Mean nearest-neighbour distance of CdTe (zinc blende) as a function of shear strain between [001] and [110]

This section determines the shear strain between [001] and [110] at which CdTe (zinc blende) has a mean nearest-neighbour distance of 2.8336 Å, within 0.0007 Å, using r2SCAN in the unnamed code. Runs are restricted to 0, +1.5, +3 and +4.5 %, and no intermediate settings can be computed.

The search begins at 0 %, which gives 2.8396 Å. Because the opening run already used the outermost setting and came out too high, the search could move in one direction only. The next run used +3 %, with the result 2.8319 Å.

With the target bracketed by 0 % and +3 %, the run at +1.5 % follows, giving 2.8356 Å. Neither +1.5 % nor +3 % comes within the tolerance, although their results enclose 2.8336 Å and no setting lies between them. Of the two, +3 % is closer, with 2.8319 Å. Interpolating linearly gives about +2.3 % as the point where 2.8336 Å would be reached.